Calculations with rev-vdW-DF2 in VASP 6.6.1 were used to find the biaxial strain in the (0001) plane that brings the maximum zone-centre phonon frequency without LO shift of CdCl2 (R-3m) to 225.42 cm⁻¹ within 0.40 cm⁻¹. Calculations are available only at -1.5, -0.75, 0, +0.75 and +1.5 %.

The initial calculation at 0 % yields 223.70 cm⁻¹. The result lies below the target. A second run at +1.5 %, needed to establish the direction, gives 220.08 cm⁻¹. The last two results, connected by a straight line, meet the target at about −0.71 %. At −0.75 %, the closest available setting, the result is 225.46 cm⁻¹. This value lies within the tolerance of the target, and the search stops here.